Searching crystals of three elements for a given Debye temperature

Question: which of 12 crystals of three elements has a Debye temperature of 556 K, within 10 K? We calculate the Debye temperature with PET-MAD-S 1.6 in UPET 0.3.1, one candidate at a time. From earlier calculations, the mean nearest-neighbour distance of each candidate is already known:

| candidate | mean nearest-neighbour distance (Å) |
|---|---|
| Li2ZnAl (F-43m) | 2.675 |
| TaNbC2 (P3m1) | 2.232 |
| HfNb3N4 (C2/m) | 2.241 |
| HfTiGe2 (Pmma) | 2.681 |
| Cu4SnP4 (P-43m) | 2.308 |
| HfNbC2 (P-6m2) | 2.268 |
| NaZn3Al (P6/mmm) | 2.645 |
| InB3As4 (P-43m) | 2.204 |
| ZrGe2N4 (R3m) | 1.969 |
| ScIrAs (P-62m) | 2.596 |
| La3TlC (Pm-3m) | 2.818 |
| MoSiAs (P4/nmm) | 2.547 |

Earlier results for crystals of three elements show that those with a larger mean nearest-neighbour distance mostly have a lower Debye temperature. That guides the choice here.

HfNbC2 first. Its Debye temperature is 510 K. The value falls short. A smaller mean nearest-neighbour distance should help, so InB3As4, at 2.204 Å. It gives 444 K. The result for InB3As4 moved away from the target, against the rule of thumb. So the mean nearest-neighbour distance is not all that counts. The search goes on. Since that is too low, we pick a crystal with a smaller mean nearest-neighbour distance, namely ZrGe2N4 at 1.969 Å. It gives 554 K. This crystal meets the condition, and the search ends here.